**Screening of crystals of two elements for a chosen transverse speed of sound**

Using MACE 0.3.16 with MACE-MPA-0, transverse speed of sound is calculated candidate by candidate to find which of 13 crystals of two elements reaches 1.92 km/s within 0.07 km/s. For every candidate, mean atomic mass is known in advance:

| candidate | structure | mean atomic mass (u) |
|---|---|---|
| FeSn2 | P4/mmm | 97.8 |
| SiGe | zinc blende | 50.4 |
| Hf3N4 | Fd-3m | 84.5 |
| In4Cu | Ccce | 104.6 |
| AgSe3 | Im-3m | 86.2 |
| YIr5 | P6/mmm | 175.0 |
| CoAg3 | Cu3Au type | 95.6 |
| Co3Mo | Cu3Au type | 68.2 |
| Fe3Co | Fm-3m | 56.6 |
| Cu3Sn | P6_3/mmc | 77.3 |
| NiCu3 | Cu3Au type | 62.3 |
| Sn5C3 | P-43m | 78.7 |
| NbGe2 | Fddd | 79.4 |

Earlier results for crystals of two elements indicate that those with a higher mean atomic mass mostly have a lower transverse speed of sound, which is used to guide the search.

We begin with In4Cu, obtaining 1.09 km/s. A lower mean atomic mass is needed, and Co3Mo (68.2 u) is calculated next, returning 3.53 km/s. Linear estimation from the latest pair suggests a mean atomic mass near 92.2 u, so CoAg3 (95.6 u) is next, yielding 1.92 km/s. With this, the crystal sought is found after three runs.